The objective was an ionisation energy of 4.51 eV, within 0.10 eV, from one of 12 films with (110) faces. Candidates were calculated one after another in VASP with HSE03. The structures were not relaxed in these runs. They had been relaxed earlier with PBE.

Values of band gap for all candidates, taken from previous calculations, were as follows.

\begin{tabular}{lrrr}
\hline
candidate & crystal structure & film & band gap (eV) \\
\hline
Ga2SbP(110) & Pmn2\_1 & 10.7 Å & 1.35 \\
YScN2(110) & P4/mmm & 7.1 Å & 0.95 \\
ZnGeP2(110) & I-42d & 5.8 Å & 0.74 \\
AlN(110) & zinc blende & 7.8 Å & 3.23 \\
CdBiS2Br(110) & C2/m & 7.8 Å & 2.67 \\
Mg4SnPb(110) & – & 10 Å, Sn at the surface & 0.25 \\
RbKIBr(110) & P4/mmm & 7.1 Å & 4.83 \\
Rb2KScH6(110) & Fm-3m & 13.0 Å & 3.72 \\
Mg2As2O7(110) & C2/m & 15.5 Å & 4.82 \\
Li3As(110) & Fm-3m & 6.5 Å & 1.15 \\
TiS2(110) & Pca2\_1 & 12.7 Å & 1.24 \\
MgO(110) & rock salt & 4.5 Å & 2.33 \\
\hline
\end{tabular}

Previous results for films with (110) faces had shown that a larger band gap was mostly accompanied by a higher ionisation energy, and the next pick was based on this. The search started with RbKIBr(110), which gave 6.42 eV. Since the value exceeded the target, CdBiS2Br(110) was chosen for its smaller band gap of 2.67 eV. The result was 6.73 eV. The rule of thumb failed for CdBiS2Br(110), whose result moved further from the target. The band gap was clearly not the only influence, and the search proceeded. With the result too high, the search moved to a smaller band gap: Mg4SnPb(110) (0.25 eV), which gave 3.70 eV. A straight line through the last two results put the target at a band gap of about 0.90 eV. Of the remaining candidates, YScN2(110) came nearest (0.95 eV) and gave 3.59 eV. YScN2(110) did not follow the rule of thumb: its result moved away from the target. The band gap alone was therefore not decisive, and further candidates were calculated. With the result too low, the search moved to a larger band gap: Ga2SbP(110) (1.35 eV), which gave 5.13 eV. A straight-line estimate through the two latest results pointed to a band gap near 1.19 eV. Among the candidates left, Li3As(110) (1.15 eV) was closest. Its result was 4.45 eV. This crystal fulfilled the target, 4.51 eV, and the search ended after six runs.